Using Quantum ESPRESSO with PBEsol, we calculate the formation energy of one candidate at a time until one of the 11 crystals of space group I4/mmm that contain fluorine comes within 0.100 eV/atom of −3.093 eV/atom.

Before starting, it helps to look at what is already known. The mean nearest-neighbour distance of each candidate has been calculated before and is given below.

\begin{tabular}{lr}
\hline
candidate & mean nearest-neighbour distance (Å) \\
\hline
Ba3Sc2O5F2 & 2.28 \\
Sr2Ti2Bi2OF2 & 2.42 \\
Ba2FeF6 & 2.27 \\
K2MgF4 & 2.17 \\
K2CdCl2F2 & 2.36 \\
K2ZnCl2F2 & 2.24 \\
Rb4SrMgZn2F12 & 2.20 \\
Cd3Br4F2 & 2.42 \\
Ag5Cl4F & 2.51 \\
Ag5Br4F & 2.56 \\
Ag5I4F & 2.65 \\
\hline
\end{tabular}

We can use what is known about crystals of space group I4/mmm that contain fluorine. In earlier results, those with a larger mean nearest-neighbour distance mostly had a higher formation energy, and we choose the next candidate accordingly.

We start with K2CdCl2F2. Its formation energy is −1.997 eV/atom. The result is above the target, so the next candidate should have a smaller mean nearest-neighbour distance. We take K2ZnCl2F2, whose mean nearest-neighbour distance is 2.24 Å, and get −2.055 eV/atom. To bring the result down, we pick a crystal with a smaller mean nearest-neighbour distance, namely K2MgF4 at 2.17 Å. The calculation gives −3.144 eV/atom. This result agrees with −3.093 eV/atom within the tolerance, and the search ends with this crystal after three runs.